The mean nearest-neighbour distance of ScZnGaO4 (R3m) should come to 1.9510 Å, within 0.0004 Å. I search over the biaxial strain in the (0001) plane, with LDA in CP2K. I have no settings other than -0.75, 0, +0.75 and +1.5 % to work with.

Starting point 0 %. Result: 1.9482 Å.

So far the result is too low. I know that stretching a crystal usually moves its atoms apart. That points to +0.75 %, and there I got 1.9509 Å. This result is within the tolerance, so no further runs are needed.